**Which of the crystals of space group Pmm2 that contain oxygen has the band gap we want**

Among 12 crystals of space group Pmm2 that contain oxygen, is there one whose band gap comes to 1.82 eV, within 0.09 eV? The band gap of each candidate is worked out in turn, using PBEsol in VASP 6.6.1. The formation energy of every candidate is known from earlier calculations and is listed here.

| candidate | formation energy (eV/atom) |
|---|---|
| Nb2CuBiO6 | -1.8670 |
| ReMoO6 | -1.8257 |
| Na2CdSiO4 | -1.6719 |
| CsGaSeO | -1.0914 |
| Mg3ZnO4 | -2.4287 |
| Mg2ZrGeO6 | -2.4230 |
| NaVSeO | -1.2605 |
| Nb2AuBiO6 | -1.9278 |
| Nb2AgBiO6 | -1.9075 |
| Ca2LaTaO6 | -3.0021 |
| LiAlSn2O6 | -1.8336 |
| LaTaPb2O6 | -2.2989 |

For crystals of space group Pmm2 that contain oxygen, past results indicate that the formation energy and the band gap tend to move in opposite directions. A higher formation energy therefore points to a smaller band gap, which informs the next choice. First up is ReMoO6: its band gap comes out at 0.00 eV. That is too low, so the next candidate should have a lower formation energy: Mg3ZnO4, with -2.4287 eV/atom. It gives 1.79 eV. This crystal is the one the search set out to find.